LiPtSi (half-Heusler): matching a target Fermi velocity through the biaxial strain in the (001) plane

The task was to find the biaxial strain in the (001) plane that brought the Fermi velocity of LiPtSi (half-Heusler) to 8.321 ×10⁵ m/s, within 0.010 ×10⁵ m/s. Each run was a PBEsol calculation done in VASP. We restricted ourselves to 0, +1, +2 and +3 %, because no calculations could be carried out at any other setting.

The first run, at 0 %, gave 8.396 ×10⁵ m/s. We had started at one end of the range, and the result there was already too high. Because no setting lay further out on that side, the search could only continue in the other direction. The next run used +2 % and returned 8.232 ×10⁵ m/s. The last two runs defined a straight line, which met the target at about +0.9 %. We chose +1 % as the nearest setting, and it gave 8.320 ×10⁵ m/s. This was within the tolerance, so the search stopped here.